The goal is to find which of 12 crystals that contain indium has a band gap of 0.34 eV, within 0.08 eV. The band gap is calculated with LDA in GPAW, one candidate at a time. The structures used here come from an earlier relaxation with PBEsol. The table below shows the known mean atomic mass of each candidate.

```json
[
  {"candidate": "InAgSO", "structure": "R3m", "mean atomic mass (u)": 68},
  {"candidate": "CsInS2", "structure": "I-42d", "mean atomic mass (u)": 78},
  {"candidate": "In2O3", "structure": "R-3c", "mean atomic mass (u)": 56},
  {"candidate": "YGa2InO6", "structure": "P-3m1", "mean atomic mass (u)": 44},
  {"candidate": "Ba2InSbTe5", "structure": "Cmc2_1", "mean atomic mass (u)": 128},
  {"candidate": "Al2GaInN4", "structure": "Cm", "mean atomic mass (u)": 37},
  {"candidate": "GaIn2AuP4", "structure": "Pmm2", "mean atomic mass (u)": 78},
  {"candidate": "InBi", "structure": "zinc blende", "mean atomic mass (u)": 162},
  {"candidate": "In4SbAs2P", "structure": "Pm", "mean atomic mass (u)": 95},
  {"candidate": "In2HgS4", "structure": "spinel", "mean atomic mass (u)": 80},
  {"candidate": "ScGaIn2N4", "structure": "Cm", "mean atomic mass (u)": 50},
  {"candidate": "LiInO2", "structure": "R-3m", "mean atomic mass (u)": 38}
]
```

Earlier results for crystals that contain indium show a trend. Those with a higher mean atomic mass mostly have a smaller band gap. We use this to guide the choice.

1. First, InBi is calculated. The result is 0.00 eV.
2. Since the value is too low, the search moves to a lower mean atomic mass. The next candidate is In4SbAs2P, with 95 u. It gives 0.00 eV.
3. The last result is below the target. So I looked for a lower mean atomic mass. In2HgS4 has a mean atomic mass of 80 u and gives 0.36 eV.

The result lies within the tolerance. This crystal is the answer, found after three runs.